**Formation energy of MgZn5O6 (P31m) as a function of share of Zn replaced by Cd**

The formation energy of MgZn5O6 (P31m) depends on the share of Zn replaced by Cd. The setting at which it reaches −1.5037 eV/atom, within 0.0300 eV/atom, is located here by calculations with PBEsol in GPAW. Calculations can be performed only at the following settings: 0, 20, 60, 80 and 100 %.

The first run, at 20 %, gives −1.5824 eV/atom. The result lies below the target. To establish which way to move, a second run is made at 0 %, yielding −1.6641 eV/atom. The last step went in the wrong direction, so the next run is made on the other side, at 80 %. It gives −1.3602 eV/atom. On a linear estimate from the preceding two runs, the target should be met near 42 %. The next run is at 60 %, the nearest setting available, and gives −1.4295 eV/atom. Although the target of −1.5037 eV/atom is enclosed by the results for 20 % and 60 %, two neighbouring settings, both miss the tolerance. The best available setting is therefore 60 %, with −1.4295 eV/atom. By linear interpolation, the target would be reached at about 41 %.